Picking out one of the crystals of the Cu3Au type by its density

The task here is to pick out, from 12 crystals of the Cu3Au type, one with a density of 6.603 g/cm³ to within 0.500 g/cm³. The density is calculated one crystal after another, using r2SCAN in the unnamed plane-wave code. For reference, the mean atomic mass of each candidate, known beforehand:

| candidate | mean atomic mass (u) |
|---|---|
| VAu3 | 160 |
| ZnPt3 | 163 |
| TiPt3 | 158 |
| GaPt3 | 164 |
| YGa3 | 75 |
| MnFe3 | 56 |
| W3Mo | 162 |
| LiIn3 | 88 |
| NbRu3 | 99 |
| GdPt3 | 186 |
| Ti3Sn | 66 |
| TiPd3 | 92 |

For crystals of the Cu3Au type, previous results show the density is mostly higher where the mean atomic mass is higher. We use this to pick the next candidate.

Starting with VAu3, the calculated density is 15.578 g/cm³. The result is above the target, so the next candidate should have a lower mean atomic mass. YGa3 has 75 u and comes out at 6.464 g/cm³. So this crystal is the one, and no further candidates need checking.